At which strain along [100] under uniaxial stress does the band gap of WO3 (Cmcm) come to 1.394 eV, within 0.007 eV? We answer this with PBEsol calculations in Quantum ESPRESSO 7.5. The crystal structures were relaxed beforehand with PBE. The available settings are limited to -3, -2, -1 and 0 %.

Starting at -3 % gives 1.355 eV. Result of the first run: too low, at the end of the range of settings. The search therefore continues on the one remaining side, with -2 %, which gives 1.396 eV. The result meets the target of 1.394 eV within tolerance, and the search is complete. Exactly 1.394 eV would follow at about -2.05 %, interpolating between the runs.